# Finding a crystal with a chosen density of states near the Fermi level among crystals of space group P-3m1 that contain selenium

Among 9 crystals of space group P-3m1 that contain selenium, we want one whose density of states near the Fermi level comes to 0.13 states/eV per atom, within 0.03 states/eV per atom. The calculations use LDA in PySCF, one candidate at a time. Keep in mind that the structures were first relaxed with PBE+D3(BJ), and only then were the values calculated with another method. Before we start, the table shows the known mean atomic mass of every candidate.

| candidate | mean atomic mass (u) |
|---|---|
| HfPtSe4 | 114.9 |
| NbTeSe | 99.8 |
| HfTiSe4 | 90.4 |
| Sn3Te2Se4 | 103.0 |
| ReSeS | 99.1 |
| Hf3Te2Se4 | 123.0 |
| NbSeS | 68.0 |
| ZrPtSe4 | 100.4 |
| GeSeS | 61.2 |

Here is a helpful pattern from earlier results: among crystals of space group P-3m1 that contain selenium, the density of states near the Fermi level mostly falls as the mean atomic mass rises. So we let the mean atomic mass guide our choice. We begin with Sn3Te2Se4, and the result is 0.29 states/eV per atom. That is too high, so next we try a crystal with a higher mean atomic mass: HfPtSe4, whose mean atomic mass is 114.9 u. It gives 0.15 states/eV per atom. This crystal matches the target of 0.13 states/eV per atom, so we are done after two runs.